The question addressed here is at which biaxial strain in the (001) plane the band gap of VF2 (rutile) equals 0.566 eV to within 0.007 eV. Calculations with PBEsol in GPAW are used to answer it. The available runs are restricted to the settings -0.5, 0, +0.5 and +1 %.

At -0.5 %, the first run yields 0.586 eV.

Because the initial run was made at the extreme setting and its value was too high, the search could continue in one direction only. At +0.5 % the value is 0.518 eV.

A linear estimate from the last two runs places the target near -0.21 %. The closest setting available, 0 %, yields 0.551 eV.

The results for -0.5 % and 0 % enclose the target of 0.566 eV, but both miss it by more than the tolerance, and no other setting lies between them. The best available result is 0.551 eV, for 0 %. A linear estimate puts the target at about -0.21 %.